# Screening crystals that contain cadmium for a target minimum direct gap

Among 8 crystals that contain cadmium, one with a minimum direct gap of 2.521 eV to within 0.050 eV is sought. Candidates are calculated one after another, using r2SCAN+SOC in the unnamed code. The calculations used structures previously relaxed with HSE06.

The mean atomic mass of each candidate is already known and is listed below.

```
candidate	mean atomic mass (u)
Mg2Cd3Te3Se2 (Cm)	92.7
GaCdSbSe (R3m)	95.7
InCdAgSe3 (Cm)	95.3
Cd4HgTe4Se (Imm2)	124.0
CdSiN2 (Pna2_1)	42.1
Cd2SiSnP4 (I-4)	61.9
ZnCd2Hg2S5 (Cm)	85.2
ZnCd4Te4Se (I-4m2)	110.4
```

Earlier results show that for crystals that contain cadmium the minimum direct gap is mostly smaller when the mean atomic mass is higher. The choice of candidates follows this trend.

The search begins with Cd4HgTe4Se, which gives 0.411 eV. As the result lies below the target, Cd2SiSnP4 is chosen next for its lower mean atomic mass of 61.9 u. It yields 1.584 eV. The result is too low. The next candidate therefore has a lower mean atomic mass: CdSiN2, at 42.1 u, which gives 2.537 eV. This lies within the tolerance, which identifies this crystal as the one sought.